**Searching among crystals of space group P-43m for a chosen band gap**

Among 9 crystals of space group P-43m, a crystal with a band gap of 0.588 eV is sought, with a tolerance of 0.100 eV. Each candidate is calculated in turn, using LDA in Quantum ESPRESSO. The structures were not relaxed at the level used here. They were relaxed beforehand with PBEsol.

The table below gives the known mean atomic mass for every candidate.

| candidate | mean atomic mass (u) |
|---|---|
| ZnCd3Te4 | 114.13 |
| ZnCd3S4 | 66.36 |
| In4SbAs3 | 100.73 |
| ZnCd3Se4 | 89.81 |
| Al4AsP3 | 34.47 |
| Sc3AlN4 | 27.23 |
| CdSn3Te4 | 122.37 |
| Mg4Se3S | 45.77 |
| In4Sb3As | 112.44 |

For crystals of space group P-43m, earlier results link mean atomic mass and band gap. Those with a higher mean atomic mass mostly have a smaller band gap. This relation guides the choice. The first candidate is Mg4Se3S. Its band gap comes out as 2.498 eV. The result is above the target. The next candidate, ZnCd3Te4, has a higher mean atomic mass of 114.13 u and gives 0.604 eV. With this result, the target of 0.588 eV is met within the tolerance. The crystal sought has thus been found.